# Tuning the density of states near the Fermi level of MnPd (C2/m) through the pressure

For MnPd (C2/m), we look for the pressure that brings the density of states near the Fermi level to 0.76 states/eV per atom, allowing a deviation of 0.01 states/eV per atom, and we do so by running PBEsol calculations in GPAW 26.7.0. We should keep in mind that runs are possible only at 0, 3, 6 and 12 GPa.

We begin at 0 GPa, where the calculation yields 0.74 states/eV per atom.

The first run was made at one end of the range of settings, and its value came out too low. Only settings on one side of it are left to try, so we turn next to 6 GPa, which gives 0.78 states/eV per atom.

A straight line through the last two runs reaches the target at about 3.0 GPa. The nearest available setting is 3 GPa, which gives 0.76 states/eV per atom.

That falls within the tolerance, so no further runs are needed, and the search is complete after three runs.